Objective: find the pressure at which the mean nearest-neighbour distance of GaAs (zinc blende) reaches 2.44 Å within 0.01 Å. Each run is an LDA calculation in GPAW. Runs are available only at the following settings: 0, 2, 4 and 8 GPa.

Starting at 2 GPa, the result is 2.42 Å.

The current result is too low. It is known that pressure usually brings the atoms closer together. Accordingly, 0 GPa is chosen next. Result: 2.44 Å. The result agrees with the target of 2.44 Å within the tolerance. The search is complete after two runs.